The question is which share of Se replaced by Te brings the lattice parameter a of HfTiSe4 (single layer) to 3.67 Å, within 0.01 Å. Calculations with PBE in GPAW answer it. The set of possible settings is limited to 0, 25, 50, 75 and 100 %.

The first run, at 75 %, gives 3.80 Å. The result lies above the target. With one point, the trend is unknown. The next run, at 100 %, gives 3.85 Å. A straight line through the last two results points to roughly 10 %. The next run uses 0 %, the nearest setting. It yields 3.66 Å. The value falls inside the tolerance. The search took three runs in all.